The biaxial strain in the (100) plane at which the band gap of Ba2TaBiO6 (C2/m) reaches 2.294 eV, within 0.004 eV, is determined from PBEsol calculations performed with VASP 6.6.1. Calculations were restricted to -1.5, -1, -0.5 and 0 %.

At 0 %, a value of 2.375 eV is obtained.

The value from the first run at an extreme setting was found to be too high, which left settings on one side only. -1 % was taken next and gave 2.358 eV.

Proceeding further in the same direction, a calculation at -1.5 % is performed and gives 2.294 eV.

The search is concluded at -1.5 %, where 2.294 eV meets the target. Three runs were performed in total.

A complete list of the runs, in order of execution, is provided in the following table.

```
strain (%)  band gap (eV)
0                   2.375
-1                  2.358
-1.5                2.294
```